Target: an effective hole mass of 2.6 mₑ within 0.1 mₑ, among 12 crystals of three elements. Each candidate is calculated in turn with PBE in Quantum ESPRESSO.

Earlier calculations give the minimum direct gap of each candidate:

<table>
<tr><th>candidate</th><th>minimum direct gap (eV)</th></tr>
<tr><td>Zn5CdO6 (Cm)</td><td>0.45</td></tr>
<tr><td>Sc5In2N7 (C2/m)</td><td>0.97</td></tr>
<tr><td>B4P3N (P-43m)</td><td>0.62</td></tr>
<tr><td>TiSiO4 (P-3m1)</td><td>3.28</td></tr>
<tr><td>Cd6Te5Se (P31m)</td><td>0.51</td></tr>
<tr><td>LiTaN2 (R-3m)</td><td>1.92</td></tr>
<tr><td>Mg4PdO6 (R-3c)</td><td>1.93</td></tr>
<tr><td>Tl3SbTe3 (R3m)</td><td>0.64</td></tr>
<tr><td>Ga2AsP (P3m1)</td><td>0.70</td></tr>
<tr><td>Al5Sb2As3 (R3m)</td><td>0.47</td></tr>
<tr><td>Pb7SeS6 (R3m)</td><td>1.34</td></tr>
<tr><td>Li3AsO4 (Pmn2_1)</td><td>4.38</td></tr>
</table>

Previous results for crystals of three elements mostly pair a larger minimum direct gap with a larger effective hole mass, and candidates are chosen accordingly.

Candidate 1 is Zn5CdO6, with an effective hole mass of 0.3 mₑ.

Since the target is undershot, the next candidate is TiSiO4, whose minimum direct gap is larger at 3.28 eV, and it returns 1.2 mₑ.

Since the result falls short, the next pick has a larger minimum direct gap: Li3AsO4 at 4.38 eV, yielding 3.0 mₑ.

No match found. The wanted crystal should have a minimum direct gap from 3.28 eV to 4.38 eV, and none of the remaining candidates lies there. The nearest result was that of Li3AsO4, 3.0 mₑ.